Which of 13 crystals with the wurtzite structure has a lattice parameter c of 6.789 Å, within 0.100 Å? To find out, I calculated the lattice parameter c for one candidate at a time. I used PET-MAD-S 1.6+D3(BJ) in UPET 0.3.1.

The following table gives the mean atomic mass of each candidate, which is already known.

| candidate | mean atomic mass (u) |
|---|---|
| BP | 20.89 |
| InP | 72.90 |
| BN | 12.41 |
| AgCl | 71.66 |
| HgTe | 164.09 |
| BeSe | 43.99 |
| CdSe | 95.69 |
| MgTe | 75.95 |
| AlP | 28.98 |
| HgSe | 139.78 |
| GaSb | 95.74 |
| SiC | 20.05 |
| LiCl | 21.20 |

We use a trend to guide the search. For crystals with the wurtzite structure, earlier results link a higher mean atomic mass to a larger lattice parameter c in most cases. First, AlP is calculated. The result is 6.327 Å. The result falls short of the target. The next crystal needs a higher mean atomic mass. BeSe fits this with 43.99 u. Its result is 5.967 Å. Against the rule of thumb, BeSe moved the result away from the target. This shows that the mean atomic mass is not all that counts. The search is not finished yet. Since the value is too low, the search moves to a higher mean atomic mass. The next candidate is MgTe, with 75.95 u. It gives 7.424 Å. The last two results define a straight line. On this line, the target lies at a mean atomic mass of about 62.02 u. The next candidate is AgCl, with 71.66 u. It gives 6.784 Å. The result lies within the tolerance. This crystal is the answer, found after four runs.